To find the biaxial strain in the (001) plane that brings the density of CaNi2O4 (I4_1/a) to 4.858 g/cm³ (within 0.010 g/cm³), a series of PBEsol calculations was run in Quantum ESPRESSO. Only the following settings can be checked: 0, +1.2, +2.4 and +3.6 %.

A first calculation at +2.4 % returns 4.782 g/cm³. Current result: too low. It is known that stretching a crystal usually lowers its density. That points to 0 %, which gives 4.949 g/cm³.

From the last two points, a linear estimate places the target at about +1.3 %. The run at +1.2 %, the closest setting, returns 4.863 g/cm³. Since this is within tolerance, the search ends after three runs.